**Screening crystals that contain titanium for a target density of states near the Fermi level**

There are 9 crystals that contain titanium. We need one with a density of states near the Fermi level of 0.15 states/eV per atom within 0.03 states/eV per atom. Each candidate is run separately with PBE+SOC in VASP 6.6.1.

The search starts from the known mean atomic mass of each crystal, listed here.

| candidate | structure | mean atomic mass (u) |
|---|---|---|
| TiB2 | P6/mmm | 23.16 |
| TiGa3 | I4/mmm | 64.26 |
| TiAl3 | I4/mmm | 32.20 |
| TiN | rock salt | 30.94 |
| TiRu3 | I4/mmm | 87.77 |
| TiW3 | Ama2 | 149.85 |
| TiRh3 | Cu3Au type | 89.15 |
| TiRu | CsCl type | 74.47 |
| TiIr3 | I4/mmm | 156.13 |

Earlier results on crystals that contain titanium are used here. In that group, the density of states near the Fermi level is mostly higher where the mean atomic mass is higher.

TiRu is calculated first and gives 0.27 states/eV per atom. Too high, so we look for a lower mean atomic mass. TiGa3 has 64.26 u. It gives 0.38 states/eV per atom. TiGa3 went the wrong way. So the mean atomic mass is not all that counts. We go on. Since the value is too high, we move to TiAl3, which has a lower mean atomic mass (32.20 u). The result is 0.45 states/eV per atom. The run on TiAl3 did not follow the mean atomic mass trend. The result moved away from the target. The search goes on. Since the value is above the target, TiB2 follows, its mean atomic mass of 23.16 u being lower. It returns 0.13 states/eV per atom. That matches the target of 0.15 states/eV per atom. This is the crystal sought.